# A target work function sought within films that contain rubidium

The aim is to identify, among 8 films that contain rubidium, one whose work function equals 3.4 eV within 0.1 eV. Each candidate is calculated separately in the unnamed code using PBEsol. For each candidate, the mean nearest-neighbour distance is available from earlier work and appears in the table below.

\begin{tabular}{lrrr}
\hline
candidate & crystal structure & film & mean nearest-neighbour distance (Å) \\
\hline
RbCd4As3(11-20) & R-3m & 6.7 Å & 2.76 \\
Rb4K11Ba6Sb9(100) & – & 9 Å, Rb at the surface & 3.50 \\
RbKRhF6(10-10) & – & 10 Å, Rb at the surface & 2.11 \\
Rb2AgPdF6(100) & I4/mmm & 6.1 Å & 2.17 \\
RbNaSbCl6(111) & – & 12 Å, Na at the surface & 2.65 \\
RbFeCl3(10-10) & P6\_3/mmc & 12.2 Å & 2.61 \\
Rb2SbCl6(111) & – & 12 Å, Rb at the surface & 2.72 \\
RbCuBr3(010) & Pbcn & 12.2 Å & 2.64 \\
\hline
\end{tabular}

Among films that contain rubidium, earlier results indicate that a larger mean nearest-neighbour distance mostly goes with a smaller work function. The choice of candidates follows this trend.

The first candidate is RbNaSbCl6(111), whose work function comes out as 5.9 eV. That is too high, so the next candidate has a larger mean nearest-neighbour distance: RbCd4As3(11-20), at 2.76 Å. It gives 4.2 eV. With the value too high, Rb4K11Ba6Sb9(100) is chosen next for its larger mean nearest-neighbour distance of 3.50 Å. The calculation returns 2.4 eV. After three runs, the search is closed without a result. The rule used to select candidates, taken together with the values already computed, places the required mean nearest-neighbour distance between 2.76 Å and 3.50 Å. No untried candidate lies in this range. Of the crystals examined, RbCd4As3(11-20) came nearest, with 4.2 eV.